## Search over biaxial strain in the (010) plane for a set density in Zn6Cd2SeS7 (Cm)

This search looks for the biaxial strain in the (010) plane giving Zn6Cd2SeS7 (Cm) a density of 4.490 g/cm³, with a tolerance of 0.006 g/cm³. Each run is a PBEsol calculation in VASP. Worth bearing in mind that runs are limited to -0.75, 0, +0.75 and +1.5 %.

A first calculation at 0 % comes out at 4.561 g/cm³.

+1.5 % was chosen next because stretching a crystal usually lowers its density and the last value was too high. It comes out at 4.486 g/cm³.

That is within the tolerance of the target, so the search stops here after two runs.

Between the runs, an interpolation puts the exact value of 4.490 g/cm³ at about +1.420 %.